Using VASP 6.6.1 and PBEsol, a series of runs was performed on Ti4AlCoN2 (P-6m2) to locate the strain along [0001] under uniaxial stress at which its uniaxial stress equals -8.868 GPa within 0.800 GPa. Only the following settings can be computed: -3, -1.5, +1.5 and +3 %.

The search begins at -1.5 %, where the result is -4.330 GPa.

The result up to this point is too high. Given that more stretching needs more tensile stress, the setting -3 % is taken next, and it gives -8.722 GPa.

The tolerance is satisfied with this run, which concludes the search after two runs.